We searched 11 crystals of four elements for a maximum zone-centre phonon frequency without LO shift of 215 cm⁻¹ (within 20 cm⁻¹). The maximum zone-centre phonon frequency without LO shift of each candidate was computed in turn with PET-OMAD-S in UPET.

Earlier calculations give the mean nearest-neighbour distance for every candidate, as summarised in the following table.

<table>
<tr><th>candidate</th><th>structure</th><th>mean nearest-neighbour distance (Å)</th></tr>
<tr><td>GaGeSbSe4</td><td>I-4m2</td><td>2.5927</td></tr>
<tr><td>TiNb4AlC2</td><td>P-6m2</td><td>2.3539</td></tr>
<tr><td>Tl2BiSbS4</td><td>C2/m</td><td>2.8575</td></tr>
<tr><td>TiNbSiC</td><td>R3m</td><td>2.2721</td></tr>
<tr><td>Al3Ga2Sb4As</td><td>Imm2</td><td>2.6043</td></tr>
<tr><td>Mg4TeSeS2</td><td>R3m</td><td>2.5133</td></tr>
<tr><td>Y2ScInN4</td><td>R-3m</td><td>2.3386</td></tr>
<tr><td>Cs2LiSbI6</td><td>Fm-3m</td><td>3.1687</td></tr>
<tr><td>Ta2Nb2VN5</td><td>C2/m</td><td>2.1343</td></tr>
<tr><td>Ba2CuClO2</td><td>R-3m</td><td>2.2943</td></tr>
<tr><td>Al3Ga5As5P3</td><td>P3m1</td><td>2.4059</td></tr>
</table>

We are guided by earlier results for crystals of four elements, in which a larger mean nearest-neighbour distance mostly came with a lower maximum zone-centre phonon frequency without LO shift. The search starts with Ta2Nb2VN5, which gives 652 cm⁻¹. To bring the result down, we pick a crystal with a larger mean nearest-neighbour distance, namely Tl2BiSbS4 (2.8575 Å), and obtain 238 cm⁻¹. Since the value is too high, the next candidate should have a larger mean nearest-neighbour distance. We chose Cs2LiSbI6, with 3.1687 Å, and found 197 cm⁻¹. This meets the target of 215 cm⁻¹ within the tolerance, so the search ends with this crystal.